This section searches for the shear strain between [110] and [001] that gives ZrC (rock salt) a Drude plasma energy of 3.250 eV, within 0.004 eV, using r2SCAN in the unnamed plane-wave code. In this workflow the setting can take the values 0, +1.12, +2.25 and +3.38 % and nothing in between.

We start at 0 % and obtain 3.222 eV.
The first run used the setting at one end of the available range, and its result was too low. That leaves only the settings on one side, so the workflow moves on to +2.25 %, which gives 3.278 eV.
From a straight line through the last two points, the target should lie near +1.1 %. The nearest setting we can use is +1.12 %, and it gives 3.250 eV.
This meets the target within the tolerance, and the search is complete after three runs.